Using the biaxial strain in the (0001) plane to reach a target band gap for GaIn3P4 (R3m)

In this example, the question is at which biaxial strain in the (0001) plane the band gap of GaIn3P4 (R3m) reaches 1.57 eV, within 0.01 eV. To answer it, we run calculations with LAK in VASP. For the geometry, the structures were taken as relaxed earlier with PBEsol. In this tutorial, the only settings we can run are -2.4, -1.6, -0.8 and 0 %.

Starting at -0.8 %, the result is 1.45 eV.

Since the result is too low and a single run cannot show the direction, we try 0 % next, which gives 1.38 eV.

A straight line through the last two runs reaches the target at about -2.17 %. The nearest available setting is -2.4 %, which gives 1.57 eV.

We are now within the tolerance, which ends the search after three runs.